# Matching a maximum zone-centre phonon frequency without LO shift specification within crystals that contain phosphorus

Target: a maximum zone-centre phonon frequency without LO shift of 408.09 cm⁻¹, within 9.00 cm⁻¹, among 10 crystals that contain phosphorus. Each candidate is calculated in turn with PET-OMat-S in UPET. Listed below is the mean atomic mass of each candidate, known in advance.

| candidate | mean atomic mass (u) |
|---|---|
| BP (wurtzite) | 21 |
| Al3AsP2 (I-4m2) | 36 |
| Cs2SnPCl (P-6m2) | 90 |
| SrAg4SbP (R3m) | 96 |
| MnNiPI (P3m1) | 68 |
| Nb4AsP3 (Pmm2) | 67 |
| Ga2SbAs2P (I-4m2) | 74 |
| LuTaP2Cl2 (R-3m) | 81 |
| Ni3Ag2P (R-3m) | 70 |
| InAu2As2P (P3m1) | 115 |

Earlier results for crystals that contain phosphorus show that those with a higher mean atomic mass mostly have a lower maximum zone-centre phonon frequency without LO shift. This guides the choice of candidates. Starting with Cs2SnPCl gives a maximum zone-centre phonon frequency without LO shift of 212.14 cm⁻¹. That is too low, so a crystal with a lower mean atomic mass is next: Nb4AsP3, with a mean atomic mass of 67 u. It gives 365.05 cm⁻¹. Since the result falls short, Al3AsP2 is chosen for its lower mean atomic mass of 36 u. Result: 431.85 cm⁻¹. Search status: closed without a match. Based on the results so far and the rule guiding the search, the wanted crystal should have a mean atomic mass between 36 u and 67 u. None of the untried candidates falls in that range. The closest result was that of Al3AsP2, at 431.85 cm⁻¹.